The aim is to find, among 12 crystals that contain phosphorus, one whose effective electron mass is 0.59 mₑ to within 0.02 mₑ. Each candidate is calculated in turn with GLLB-SC, using GPAW. Before these calculations, all structures were relaxed with r2SCAN. The table below lists the band gap for each candidate, taken from earlier calculations.

| candidate | band gap (eV) |
|---|---|
| K4HgP2 (R-3m) | 3.054 |
| Ga2AsP (Cm) | 1.873 |
| CdP2 (I4_122) | 1.110 |
| Mg2SiGeP4 (I-4) | 2.476 |
| AlGa2In3P6 (Pm) | 2.083 |
| B2PN (P-4m2) | 0.796 |
| BPO4 (I-4) | 11.922 |
| Ba2TlPCl2 (P-6m2) | 2.003 |
| ZrPN3 (Amm2) | 2.125 |
| SrPH (R3m) | 2.196 |
| AlGaIn2P4 (P-4m2) | 2.318 |
| CaMg2AsP (P3m1) | 2.778 |

To pick the next candidate, it helps that in earlier results for crystals that contain phosphorus, those with a larger band gap mostly had a larger effective electron mass.

1. The first candidate is CaMg2AsP, and its effective electron mass comes out as 0.42 mₑ.
2. Too low a value calls for a larger band gap. The candidate K4HgP2, with 3.054 eV, is calculated next and gives 0.38 mₑ.
3. This time the rule of thumb did not hold: K4HgP2 took us further from the target. So the band gap is not all that matters here. The search goes on. Since the result lies below the target, I pick BPO4, whose band gap is larger at 11.922 eV. It gives 0.61 mₑ.

This crystal meets the requirement, which finishes the search after three runs.